# Selecting among crystals with the rutile structure by their band gaps

Which of 10 crystals with the rutile structure reaches a band gap of 1.043 eV within 0.200 eV? I address this with PBEsol calculations in CP2K 2026.2, one candidate after another. For the crystal structures, I relied on a prior relaxation performed with r2SCAN. The following table lists the mean atomic mass of all candidates, which is known beforehand.

| candidate | mean atomic mass (u) |
|---|---|
| NiF2 | 32 |
| NbO2 | 42 |
| TaO2 | 71 |
| HfO2 | 70 |
| CaF2 | 26 |
| Ti2N | 37 |
| MnF2 | 31 |
| PtF2 | 78 |
| IrO2 | 75 |
| SnO2 | 50 |

In earlier results for crystals with the rutile structure, candidates with a higher mean atomic mass mostly showed a smaller band gap. I choose the next candidate accordingly.

I start with Ti2N, whose band gap comes out as 0.000 eV.

The result falls short of the target. I therefore choose CaF2, whose mean atomic mass is lower at 26 u, and obtain 6.681 eV.

Drawing a straight line through the two most recent results, I place the target at a mean atomic mass of about 35 u. Among those left, NiF2 (32 u) lies nearest and gives 1.228 eV.

This crystal matches the target of 1.043 eV within the tolerance, so it is the one I was looking for. The search took three runs.